Which of 13 crystals of space group Cm has a mean nearest-neighbour distance of 2.4488 Å, within 0.0200 Å? The mean nearest-neighbour distance is calculated with r2SCAN in GPAW, one candidate at a time.

The following table gives the known mean atomic mass of every candidate.

| candidate | mean atomic mass (u) |
|---|---|
| MoAsP | 67.28 |
| Ga4SbAs3 | 78.18 |
| HfTiV2Si8 | 46.08 |
| Bi2Sb2Te4SeS | 128.29 |
| BaNaP6 | 43.27 |
| MnCdS2 | 57.87 |
| Sc2TiGeO7 | 29.31 |
| CsGeBr2Cl | 80.16 |
| Hg5Se2S3 | 125.71 |
| GeSn3Pb3 | 150.05 |
| ZnHgS2 | 82.52 |
| AlIn5As3P3 | 76.56 |
| Ru5Mo | 100.22 |

For crystals of space group Cm, previous results suggest a simple guide: where the mean atomic mass is higher, the mean nearest-neighbour distance is mostly larger as well. The candidates are picked with this in mind.

The first candidate is Ga4SbAs3, with a mean nearest-neighbour distance of 2.4834 Å.

The value is too high. A lower mean atomic mass should help, so MoAsP (67.28 u) is next. Its result is 2.4588 Å.

With this result the search is complete, and this is the crystal that was looked for.